Controlling the strain normal to the plane of RbCaInP2 (P-4m2) with the biaxial strain in the (001) plane

The task is to find the biaxial strain in the (001) plane that gives RbCaInP2 (P-4m2) a strain normal to the plane of −0.75 % within 0.10 %. Each run is a PBEsol+D3(BJ) calculation in GPAW. We can run the calculations at -2.4, -1.2, +1.2 and +2.4 % and at no other setting.

At −2.4 %, the first calculation gives 1.48 %. So far the value is too high. The next setting follows from the fact that a crystal that is stretched in a plane usually gets thinner across it, which points to −1.2 %. Its result is 0.74 %. From the last two runs, a linear estimate lands at about +1.2 %. At +1.2 %, the closest setting available, the result is −0.73 %. The value is acceptably close to −0.75 %, so no further runs are needed.